Finding a crystal with the required density of states near the Fermi level among crystals that contain zirconium

Find which of 10 crystals that contain zirconium has a density of states near the Fermi level within 0.1 states/eV per atom of 0.9 states/eV per atom. Each candidate is calculated in turn, using PBEsol in Quantum ESPRESSO.

We begin with the mean nearest-neighbour distance of each candidate, known from earlier calculations.

```
candidate   structure  mean nearest-neighbour distance (Å)
Zr2ZnPt          P4mm                                 2.78
ZrZnCu2       Heusler                                 2.65
Sr2ZrTaO6      P4/mmm                                 2.19
ZrAl           P4/mmm                                 2.97
ZrHf2WN4         P3m1                                 2.19
Zr3Nb3SnSb         R3                                 2.77
ZrV2Co2        I4/mmm                                 2.40
Zr2CN          P4/mmm                                 2.30
ZrHfAlPt        F-43m                                 2.83
Zr2HfCN2         P3m1                                 2.27
```

For crystals that contain zirconium, earlier results show the density of states near the Fermi level is mostly higher where the mean nearest-neighbour distance is larger. That points the way. Starting with ZrHfAlPt, the calculated density of states near the Fermi level is 1.5 states/eV per atom. Too high, so ZrV2Co2 is tried next, with its smaller mean nearest-neighbour distance of 2.40 Å. Result: 0.8 states/eV per atom. That matches the target within the tolerance, and the search is complete after two runs.